This protocol describes a search for the strain along [100] under uniaxial stress at which the density of Ag4SbAs (P4mm) equals 8.454 g/cm³ within 0.005 g/cm³. All runs use PBE in VASP 6.6.1. Each run must use one of the settings -3, -1.5, 0, +1.5 and +3 %. Other settings are not available.

We begin with -1.5 %, which yields 8.538 g/cm³. Known from physics: stretching a crystal usually lowers its density. With the current value too high, the search moves to +1.5 % and obtains 8.487 g/cm³.

From a linear estimate through the two most recent runs, the target should lie at about +3.4 %. The next run is at +3 %, the nearest available setting, and gives 8.453 g/cm³. That is close enough to the target, and no further run is needed.